Minimum direct gap as the selection criterion among crystals of four elements

Among 13 crystals of four elements, one with a minimum direct gap of 0.497 eV, within 0.100 eV, was sought. Candidates were calculated one after another with PBEsol in VASP. For reference, the candidates' formation energies from earlier calculations were as follows.

| candidate | structure | formation energy (eV/atom) |
|---|---|---|
| AlGaInAs3 | Cm | -0.31 |
| LuTa4AgO12 | P-1 | -2.80 |
| Sr2ZnAsP | Cmc2_1 | -0.96 |
| ScGa3In2N6 | P3m1 | -0.54 |
| Ga8GeSnO16 | P-1 | -1.92 |
| KYCd2Cl8 | Cm | -1.58 |
| Ba2LaTaO6 | C2/m | -3.18 |
| KAgSiO3 | C2/c | -1.85 |
| Hf2NiPtGe2 | P-4m2 | -0.88 |
| HfGe2SnO6 | P4/mmm | -1.68 |
| BaZr2PbO6 | P4/mmm | -2.97 |
| AlGa4InP6 | Cm | -0.38 |
| Mg2ZrHfO6 | I4/m | -2.92 |

Earlier results for crystals of four elements showed that those with a higher formation energy mostly had a smaller minimum direct gap. This trend guided the choice of candidates.

1. First, BaZr2PbO6 was calculated. Its minimum direct gap came out as 3.430 eV.
2. Since the value exceeded the target, AlGaInAs3 was chosen for its higher formation energy of -0.31 eV/atom. Its result was 0.516 eV.

This was the crystal sought, and the search for 0.497 eV ended after two runs.